Calculations with PBE+U in VASP 6.6.1 are made for one candidate after another, to find which of 12 crystals of three elements has a maximum atomic spin moment of 6.95 μB within 0.20 μB. From earlier calculations, the candidates have the following values of volume per atom.

| candidate | volume per atom (Å³) |
|---|---|
| V3Sn2O9 (Cc) | 14.75 |
| CaMnF4 (I4/mcm) | 13.25 |
| Gd2Rh12As7 (P-3) | 16.15 |
| CrNi5O8 (R-3m) | 10.40 |
| Sr2Ni7F18 (P-1) | 12.25 |
| K2Ni3O4 (C2/c) | 14.68 |
| BaCr2O5 (C2/m) | 12.78 |
| V2Cd3O7 (Cmc2_1) | 11.90 |
| Fe5AgF12 (Cmmm) | 13.27 |
| GdZn10Cd (Imma) | 16.80 |
| EuCo9Au4 (I4/mcm) | 15.06 |
| Sr3Co2O6 (R-3c) | 12.70 |

Earlier results for crystals of three elements show that those with a larger volume per atom mostly have a larger maximum atomic spin moment. This guides the choice of candidates. For the first candidate, K2Ni3O4, the maximum atomic spin moment is found to be 1.76 μB. Since the result is too low, GdZn10Cd is chosen next for its larger volume per atom of 16.80 Å³. The result is 6.95 μB. This matches the target of 6.95 μB within the tolerance, so the search is complete.